## Search among films that contain tellurium for a crystal with the wanted minimum direct gap

Among 11 films that contain tellurium, we look for one whose minimum direct gap equals 0.8 eV, within 0.1 eV, calculating one candidate after another with PBEsol in VASP 6.6.1.

Earlier calculations provide the following values of the mean nearest-neighbour distance for the candidates.

```
candidate	crystal structure	film	mean nearest-neighbour distance (Å)
MgZnCdTe3(10-10)	P6_3mc	7.7 Å	2.6752
CdTe(11-20)	wurtzite	11.5 Å	2.7745
Mg2ZnHg2Te5(010)	Cm	6.8 Å	2.6972
SnPb2TeSe2(100)	Immm	4.3 Å	2.8327
ScAlTeC(11-20)	R3m	3.8 Å	2.2028
Sb2Te2Se(010)	C2/m	4.2 Å	2.6614
HgPbTeS(11-20)	R3m	9.6 Å	2.6498
SnPbTeSe(11-20)	R3m	8.7 Å	2.8427
Mg2Zn2Te3S(010)	Cm	6.4 Å	2.4804
Cd5TeSe2S2(100)	Imm2	6.4 Å	2.5460
PbTe(110)	rock salt	13.6 Å	3.0653
```

Among films that contain tellurium, a larger mean nearest-neighbour distance mostly goes with a smaller minimum direct gap, according to earlier results. The search uses this to choose among the candidates.

The search begins with HgPbTeS(11-20). Its minimum direct gap comes out at 1.2 eV. Since the value is too high, the next choice is SnPbTeSe(11-20), with a larger mean nearest-neighbour distance of 2.8427 Å. The calculation returns 0.8 eV. This meets the target of 0.8 eV, and the search stops after two runs.